Screening crystals of space group P3m1 that contain ruthenium for a specified degree of spin polarisation near the Fermi level

This entry documents a search among 11 crystals of space group P3m1 that contain ruthenium for a degree of spin polarisation near the Fermi level of 10 % (tolerance 1 %), evaluating candidates individually with PBE in VASP. Values of volume per atom from earlier calculations are available for all candidates and are shown here.

| candidate | volume per atom (Å³) |
|---|---|
| NiRhRu | 13.077 |
| CrRuN2 | 10.980 |
| CoNiRu2 | 12.557 |
| NiRu | 12.536 |
| CoRu | 12.414 |
| Co3Ir2Ru | 12.848 |
| Co2AgRu | 13.427 |
| Co3Rh2Ru | 12.623 |
| Ta2CrRuN4 | 12.205 |
| Co3Ni2Ru | 11.496 |
| NiIrRu | 13.270 |

The choice of candidate is guided by earlier results for crystals of space group P3m1 that contain ruthenium: where the volume per atom is larger, the degree of spin polarisation near the Fermi level is mostly lower.

Calculated first, CrRuN2 has a degree of spin polarisation near the Fermi level of 15 %.

The value is above the target. Next comes a crystal with a larger volume per atom: Co3Ni2Ru, at 11.496 Å³. Its result is 44 %.

The result for Co3Ni2Ru does not follow the rule of thumb and lies further from the target. The volume per atom alone is thus an incomplete guide. To bring the result down, a crystal with a larger volume per atom is chosen, namely Co2AgRu at 13.427 Å³, and it yields 9 %.

As the result falls within the tolerance, this crystal is the one the search was for.